# Search over the biaxial strain in the (001) plane for a desired Fermi velocity of Hf2Ag (I4/mmm)

This search looks for the biaxial strain in the (001) plane that brings the Fermi velocity of Hf2Ag (I4/mmm) to 4.221 ×10⁵ m/s, with a tolerance of 0.030 ×10⁵ m/s, using AM05 calculations run in SIESTA 5.4.2. The calculations are restricted to the following settings: -1.5, 0, +1.5 and +3 %.

At 0 %, the starting point, the result is 4.741 ×10⁵ m/s.

Because the value lies above the target and the direction is not yet known, we add a run at +3 %. It yields 4.234 ×10⁵ m/s. This lies within the tolerance, which completes the search.